This section shows how the share of Fe replaced by Ni needed for a net spin moment per atom of 1.11 μB in Fe2B (I4/mcm) can be found by calculation. We accept a deviation of 0.04 μB and use PBEsol in GPAW. In the present case, a calculation can be run at 0, 25, 50 and 75 % only.

To begin with, we try 50 %, and the result is 0.70 μB. Because the value is too low and one run gives no sense of direction, we make a second run, at 75 %. This gives 0.31 μB. The last two runs define a straight line, which crosses the target at approximately 24 %. At the nearest available setting, 25 %, we obtain 0.99 μB. The direction was correct, but the target has not yet been reached. Continuing to 0 %, we obtain 1.12 μB. Since this value is close enough to the target of 1.11 μB, the search is complete. It took four runs. Interpolating between the calculated points, we expect exactly 1.11 μB at about 1.9 %.

For reference, every run from the preceding steps is collected in the following table, in the order of execution.

```
share replaced (%)  net moment per atom (μB)
50                                      0.70
75                                      0.31
25                                      0.99
0                                       1.12
```